**Screening crystals of four elements by formation energy**

We search 9 crystals of four elements for one with a formation energy of −0.1973 eV/atom within 0.0300 eV/atom, calculating the formation energy with r2SCAN in the unnamed plane-wave code for one candidate at a time.

The table below lists the mean nearest-neighbour distance of each candidate from earlier calculations.

```
candidate    structure  mean nearest-neighbour distance (Å)
Ga2InAsP2           Cc                                 2.41
In2CuAu2Sb         R3m                                 2.70
WMoSiGe3          Amm2                                 2.64
SrCaHf2O6        I-42m                                 2.16
Ti4Fe8Sn3C       Pm-3m                                 2.47
Al2CuAgS4        I-42m                                 2.31
Ti2TaCu6Pt3       Pmm2                                 2.62
MgZn3C4N8         R-3m                                 1.46
NiCuPdSn          Pmmm                                 2.67
```

We rely on earlier results for crystals of four elements, in which a larger mean nearest-neighbour distance mostly accompanies a higher formation energy, to select among the candidates.

A first calculation for WMoSiGe3 gives −0.0689 eV/atom.

To bring the value down, we select Ti2TaCu6Pt3, whose mean nearest-neighbour distance of 2.62 Å is smaller, and obtain −0.1969 eV/atom.

This crystal meets the requirement, and no further candidates need checking.